### Matching a target degree of spin polarisation near the Fermi level within a set of crystals that contain cobalt

Goal: a degree of spin polarisation near the Fermi level of 62 %, within 2 %. Candidates: 10 crystals that contain cobalt. Method: BLYP in SIESTA, one candidate per run. The table lists the mean nearest-neighbour distance for each candidate. These values come from earlier calculations.

| candidate | structure | mean nearest-neighbour distance (Å) |
|---|---|---|
| CoCu | NiAs type | 2.521 |
| Co3Pd | C2/m | 2.520 |
| TiCo | CsCl type | 2.611 |
| CoRu | NiAs type | 2.606 |
| Co3Cu | C2/m | 2.502 |
| CoRu3 | Pmm2 | 2.635 |
| CoRu | CsCl type | 2.577 |
| Mn2CoSnO6 | R3 | 2.025 |
| CoNi | NiAs type | 2.508 |
| CoAgO2 | P4/mmm | 2.234 |

Earlier results for crystals that contain cobalt show that a larger mean nearest-neighbour distance mostly goes with a lower degree of spin polarisation near the Fermi level. This guides the choice. The search begins with Mn2CoSnO6, which gives 100 %. Above the target. Next candidate: CoAgO2, with a larger mean nearest-neighbour distance of 2.234 Å. Result: 72 %. The result is above the target. Next: a crystal with a larger mean nearest-neighbour distance, namely Co3Cu (2.502 Å). Result: 70 %. This is too high. So the next crystal should have a larger mean nearest-neighbour distance. We take CoCu, with mean nearest-neighbour distance 2.521 Å. It gives 66 %. Too high. We move to a larger mean nearest-neighbour distance and pick CoRu (CsCl type), whose mean nearest-neighbour distance is 2.577 Å. This gives 38 %. The search ends here without a match. The results so far and the search rule place the wanted mean nearest-neighbour distance between 2.521 Å and 2.577 Å. No untried candidate falls in that range. The closest result is that of CoCu, at 66 %.